### Finding the pressure that gives NaF (rock salt) the wanted mean nearest-neighbour distance

For NaF (rock salt), we search for the pressure that gives a mean nearest-neighbour distance of 2.2726 Å within 0.0040 Å, calculating each setting with rSCAN in GPAW. Keep in mind that calculations are available only at 0, 2, 4 and 8 GPa, so the answer has to be one of these settings.

We start at 0 GPa and obtain 2.2985 Å. So far the result is too high. Recall that pressure usually brings the atoms closer together. Following that, we try 4 GPa next and obtain 2.2521 Å. A straight line through the last two runs reaches the target at about 2.2 GPa. The nearest available setting is 2 GPa, which gives 2.2727 Å. The target is met within the tolerance, and the search is complete.